This search targets a density of states at the Fermi level of 0.53 states/eV per atom (within 0.01 states/eV per atom) among 8 films that contain titanium. I calculate candidates one by one with PBEsol in the unnamed plane-wave code.

Earlier calculations give the mean nearest-neighbour distance for each candidate, as summarised below.

| candidate | crystal structure | film | mean nearest-neighbour distance (Å) |
|---|---|---|---|
| TiTaSi2(010) | Pmc2_1 | 10.0 Å | 2.460 |
| HfTi2TaSi4(010) | – | 10 Å, Hf at the surface | 2.475 |
| Ti3Ag(111) | Cu3Au type | 9.3 Å | 2.792 |
| Ti2TaVSi4(010) | – | 10 Å, V at the surface | 2.450 |
| Ti2Nb3Si5C10(11-20) | – | 8 Å, Ti at the surface | 1.897 |
| HfTiGe2(010) | P2_1/m | 11.4 Å | 2.578 |
| TiN(110) | rock salt | 8.9 Å | 2.032 |
| Ti2N(100) | I4_1/amd | 10.3 Å | 2.022 |

In earlier results for films that contain titanium, candidates with a larger mean nearest-neighbour distance mostly showed a higher density of states at the Fermi level. I choose the next candidate accordingly. For the first candidate, TiTaSi2(010), the calculation gives 0.51 states/eV per atom. With the result below the target, I move to HfTiGe2(010), whose mean nearest-neighbour distance of 2.578 Å is larger. The calculation gives 0.53 states/eV per atom. This crystal is the one sought, as its value is close enough to 0.53 states/eV per atom to meet the tolerance.